**Which biaxial strain in the (0001) plane brings the strain normal to the plane of SiO2 (P3_221) to its target value**

Our aim was to locate the biaxial strain in the (0001) plane at which SiO2 (P3_221) has a strain normal to the plane of -0.315 %, allowing a deviation of 0.030 %, and we did this through a series of LDA calculations in VASP 6.6.1. Our runs are restricted to -1.6, -0.8, +0.8 and +1.6 %, which means any answer must come from among these points.

The first run, at -0.8 %, gave 0.185 %.

The value obtained so far was too high, and since a crystal that is stretched in a plane usually gets thinner across it, the search moved to +0.8 %, which gave -0.148 %.

From a linear estimate based on the last two runs we expected the target at about +1.60 %, so we ran at +1.6 %, the closest setting available, and obtained -0.319 %.

Since this is within the tolerance, the search was complete.

The table below lists all runs described so far, in the order in which they were made.

| strain (%) | normal strain (%) |
|---|---|
| -0.8 | 0.185 |
| 0.8 | -0.148 |
| 1.6 | -0.319 |